Task: among 10 films with (110) faces, find one with an ionisation energy of 5.588 eV, within 0.070 eV. I compute one candidate at a time, using HSE06+D3(BJ) in VASP. The geometries come from an earlier PBEsol relaxation. Known band gaps of the candidates, from earlier calculations:

```
candidate      crystal structure                     film  band gap (eV)
InSb(110)            zinc blende                    6.9 Å            0.7
CdGeAs2(110)               I-42d                    6.3 Å            0.9
SiC(110)             zinc blende          9.2 Å, H-capped            3.0
ZnS(110)                       –   10 Å, S at the surface            3.7
LiCl(110)              rock salt                   14.3 Å            6.4
BAs(110)                       –  14 Å, As at the surface            1.0
SnC(110)             zinc blende          8.9 Å, H-capped            2.6
Zn5Se2S3(110)                  –  10 Å, Se at the surface            3.3
SrTe(110)              rock salt                    9.4 Å            2.5
LiAsSe2(110)                C2/m                   16.3 Å            0.5
```

Earlier results for films with (110) faces show that those with a larger band gap mostly have a higher ionisation energy. I use this to choose candidates.

1. I begin with Zn5Se2S3(110) and get an ionisation energy of 6.315 eV.
2. The result is above the target, so the next pick has a smaller band gap. That is SrTe(110), with 2.5 eV, and it gives 4.713 eV.
3. The last two results, joined by a straight line, point to a band gap of about 2.9 eV. I pick SiC(110), at 3.0 eV, and get 5.745 eV.
4. Linear estimate: the target lies near a band gap of 2.9 eV. The closest remaining candidate is SnC(110) (2.6 eV), which gives 5.007 eV.

The search did not find the crystal. I expect its band gap to be between 2.6 eV and 3.0 eV, given the results so far and the rule that guided the search. No untried candidate lies in that window. The nearest was SiC(110), at 5.745 eV.